Which strain along [111] under uniaxial stress brings the volume per atom of Si4GeC3 (P-43m) to 13.005 Å³, within 0.009 Å³, was established by successive PBE calculations with GPAW. Only the settings -0.5, 0, +0.5 and +1 % can be examined, as the runs are restricted to these values.

At 0 %, the initial run yields 12.946 Å³.
Because stretching a crystal usually gives it more volume, a result that is too low points to the side of the range where +1 % lies, and the run at that setting gave 13.031 Å³.
A straight line through the last two results reaches the target at about +0.69 %. The nearest available setting is +0.5 %, which gives 12.988 Å³.
The search ended without a suitable setting. The target of 13.005 Å³ lies between the results for the neighbouring settings +0.5 % and +1 %, but neither comes within the tolerance. The closer of the two is +0.5 %, with 12.988 Å³, and a straight line between the two results reaches the target at about +0.70 %.